The question is at which biaxial strain in the (001) plane the mean nearest-neighbour distance of Hf2Br3Cl3 (Cm) reaches 2.5409 Å, within 0.0008 Å. We answer it with PBE+D3(BJ) calculations in VASP. For this question, the choice is limited to -2, -1, 0, +1 and +2 %, since those are the only settings at which runs are possible.

We start at 0 %. This gives 2.5374 Å. At this point the result is too low. It is known that stretching a crystal usually moves its atoms apart. Following that, the next run uses +1 %, and the value there is 2.5413 Å. That result is close enough to the target, and the search ends.